# Matching a target basal-plane lattice thermal conductivity at 300 K among crystals of space group I-4

The task is to find, among 12 crystals of space group I-4, one with a basal-plane lattice thermal conductivity at 300 K of 8.3 W/(m K) ± 2.0 W/(m K). Candidates are calculated one by one with PBEsol in the unnamed plane-wave code. The table below gives the transverse speed of sound of each candidate, taken from earlier calculations.

\begin{tabular}{lr}
\hline
candidate & transverse speed of sound (km/s) \\
\hline
Hg2GeSnAs4 & 1.935 \\
ZnCu2GeSe4 & 2.287 \\
GaCuHg2Se4 & 1.707 \\
ZnAg2GeTe4 & 1.688 \\
Zn2SiGeSb4 & 2.374 \\
GaCuHg2Te4 & 1.632 \\
GaCuHg2S4 & 1.946 \\
HfGe2SnO8 & 3.141 \\
Al4GaN5 & 5.476 \\
Al4GaAs5 & 3.160 \\
Zn2GeSnAs4 & 2.546 \\
Tl2CuAgTe4 & 1.426 \\
\hline
\end{tabular}

Earlier results for crystals of space group I-4 show that a higher transverse speed of sound mostly goes with a higher basal-plane lattice thermal conductivity at 300 K. This guides the choice among the candidates.

First comes Hg2GeSnAs4, with a basal-plane lattice thermal conductivity at 300 K of 1.5 W/(m K). The result is below the target, so a crystal with a higher transverse speed of sound comes next. This is ZnCu2GeSe4, with 2.287 km/s. Its result is 7.4 W/(m K). This is the crystal that was sought. The search ends.